**Candidates from crystals that contain zirconium with a prescribed mean nearest-neighbour distance**

Which of 11 crystals that contain zirconium has a mean nearest-neighbour distance of 2.47 Å within 0.03 Å? To answer this, candidates were calculated one after another using SCAN as implemented in VASP 6.6.1. Known values of mean atomic mass for the candidates are collected in the table below.

```
candidate,mean atomic mass (u)
Zr3Mo2N5 (R-3m),53.6
KZr2AlO6 (Amm2),34.5
ZrHf2NbO8 (Pmm2),55.8
KScZr2O6 (Amm2),36.2
Zr2CdHgS6 (R32),68.8
ZrW2 (cubic Laves),153.0
Zr2Hf2C (P4/mmm),110.3
ZrTiPb2O6 (P4mm),64.9
Zr2HfMoSi4 (Pm),71.2
SrZrSeO2 (P4/mmm),58.0
ZrRh (CsCl type),97.1
```

Earlier results for crystals that contain zirconium show that those with a higher mean atomic mass mostly have a larger mean nearest-neighbour distance, and this trend was used to guide the choice of candidates. Starting with ZrTiPb2O6, the calculated mean nearest-neighbour distance is 2.07 Å. As the result falls short of the target, we turned to Zr2Hf2C, whose mean atomic mass is higher (110.3 u). The calculated value is 2.46 Å. This is the crystal sought, identified after two runs.